It was to be determined which of 12 crystals that contain tantalum has a density of states near the Fermi level of 1.35 states/eV per atom within 0.04 states/eV per atom. Candidates were calculated one after the other using SIESTA at the PBEsol level.

The table below gives the mean nearest-neighbour distance of each candidate, as obtained in earlier calculations.

| candidate | structure | mean nearest-neighbour distance (Å) |
|---|---|---|
| TaNb | Cmmm | 2.8383 |
| TaW3 | Cu3Au type | 2.8601 |
| TaB2 | P6/mmm | 1.9992 |
| TaN | rock salt | 2.1919 |
| TaCu2 | P6/mmm | 2.4805 |
| ZrTaC2 | P-4m2 | 2.1041 |
| TaWMo2 | Heusler | 2.7465 |
| TaH2 | fluorite | 1.9466 |
| TaAlN | P4/nmm | 2.3062 |
| LaTaCoAu | Amm2 | 2.6386 |
| TaC | P6_3mc | 2.0660 |
| TaNbRu2 | Pmmm | 2.7260 |

In earlier results for crystals that contain tantalum, candidates with a larger mean nearest-neighbour distance mostly showed a higher density of states near the Fermi level as well. The search is directed accordingly.

TaC was calculated first, yielding a density of states near the Fermi level of 0.35 states/eV per atom. Since the last result was too low, a candidate with a larger mean nearest-neighbour distance was taken. For TaW3 (2.8601 Å), 1.34 states/eV per atom was obtained. This crystal is therefore the one that was sought, and the search is ended.